### Biaxial strain in the (100) plane at which NiAg5Sn2 (Pm) attains the wanted density

The biaxial strain in the (100) plane at which the density of NiAg5Sn2 (Pm) reaches 10.12 g/cm³ within 0.02 g/cm³ is sought. It is determined by PBEsol calculations with VASP. Only 0, +1.2, +2.4 and +3.6 % are supported as settings for new runs.

At +3.6 %, a value of 9.77 g/cm³ is obtained. It is known that stretching a crystal usually lowers its density. With the current value too low, +1.2 % was therefore chosen next, and 10.01 g/cm³ was obtained. From a straight line through the last two results, the target is expected at about +0.1 %. The run at 0 %, the nearest possible, gives 10.11 g/cm³. Since the target is reached within the tolerance, the search is complete.